# Which of the crystals of two elements reaches a wanted maximum zone-centre phonon frequency without LO shift

Using rVV10 in VASP, I calculate the maximum zone-centre phonon frequency without LO shift of 16 crystals of two elements one at a time until one gives 317.3 cm⁻¹ within 10.0 cm⁻¹.

The table gives the known mean atomic mass of each candidate.

\begin{tabular}{lr}
\hline
candidate & mean atomic mass (u) \\
\hline
WTe2 (R3m) & 146.3 \\
SnS2 (P6\_3mc) & 60.9 \\
BaI2 (R-3m) & 130.4 \\
MoSe2 (P6\_3/mmc) & 84.6 \\
FeSi2 (P4/mmm) & 37.3 \\
ZnS (zinc blende) & 48.7 \\
SiS2 (P2\_1/c) & 30.7 \\
MoTe2 (P6\_3/mmc) & 117.0 \\
ZrS3 (P2\_1/m) & 46.9 \\
CrSe2 (P-3m1) & 70.0 \\
GaS (P6\_3/mmc) & 50.9 \\
FeS (P4/nmm) & 44.0 \\
MoSe3 (P2\_1/m) & 83.2 \\
TeO2 (Aea2) & 53.2 \\
TiSe2 (P6\_3/mmc) & 68.6 \\
Sb2S3 (Pnma) & 67.9 \\
\hline
\end{tabular}

I chose candidates with this in mind: among crystals of two elements, earlier results show that the maximum zone-centre phonon frequency without LO shift is mostly lower where the mean atomic mass is higher. For CrSe2, the first candidate, I get 247.0 cm⁻¹. Too low, so next comes GaS with a lower mean atomic mass of 50.9 u, giving 344.8 cm⁻¹. A straight line through the last two results puts the target at a mean atomic mass of about 56.3 u. Of the remaining candidates, TeO2 comes nearest (53.2 u), and it gives 567.4 cm⁻¹. The result for TeO2 moved away from the target, against the rule of thumb, so the mean atomic mass is not all that counts. I continue the search. Since the value is above the target, I choose TiSe2, whose mean atomic mass is higher at 68.6 u. Its result is 290.9 cm⁻¹. A linear estimate from the last two results points to a mean atomic mass near 67.1 u. The closest remaining candidate is Sb2S3, at 67.9 u, which gives 314.0 cm⁻¹. With this result, the search is complete. This is the crystal I was after.